The search for a specified maximum atomic spin moment among crystals of space group I4_1/amd

Using PBE+U in VASP, we calculate the maximum atomic spin moment of one candidate after another from 10 crystals of space group I4_1/amd until one comes within 0.20 μB of 6.58 μB.

The following table shows the volume per atom of the candidates, as found in earlier calculations.

```
candidate  volume per atom (Å³)
Zn2Co2OF6                 11.69
EuAg2O2                   17.28
MnPd2O4                   12.48
CdNi2O4                   11.47
MnRu2O4                   11.20
GdAu9Si2                  18.94
Eu2Pt6As3                 19.73
Ni2AsO5                   11.88
Cr2SbO5                   13.84
Cr2Hg2OF6                 14.59
```

Within crystals of space group I4_1/amd, earlier calculations suggest that a larger volume per atom usually comes with a larger maximum atomic spin moment. That tendency guides which candidate is tried next.

For the first candidate, MnPd2O4, the maximum atomic spin moment comes out at 4.47 μB. The result is below the target. We therefore move to a larger volume per atom and take Cr2Hg2OF6 (14.59 Å³), which gives 3.32 μB. Contrary to the rule of thumb, Cr2Hg2OF6 takes us further from the target. Clearly volume per atom is not the only factor, and we continue. As the result lies below the target, the next choice is Eu2Pt6As3, with a larger volume per atom of 19.73 Å³. It gives 6.70 μB. This crystal is therefore the one we were looking for, and no further candidates need checking.